# Locating the strain along [010] under uniaxial stress at which SiC (Imm2) reaches a set longitudinal speed of sound

The aim is to find the strain along [010] under uniaxial stress at which SiC (Imm2) has a longitudinal speed of sound of 11.054 km/s, to within 0.006 km/s. Calculations use PBEsol in Quantum ESPRESSO. Runs are possible only at -1.5, -0.75, 0, +0.75 and +1.5 %, so the answer is limited to these settings.

The first run, at -0.75 %, gives 11.140 km/s.

Too high, but a single run does not tell us the direction. At +0.75 % the result is 11.084 km/s.

A straight line through the last two runs reaches the target at about +1.55 %. The nearest available setting is +1.5 %, which gives 11.050 km/s.

This is within the tolerance, so the search stops here.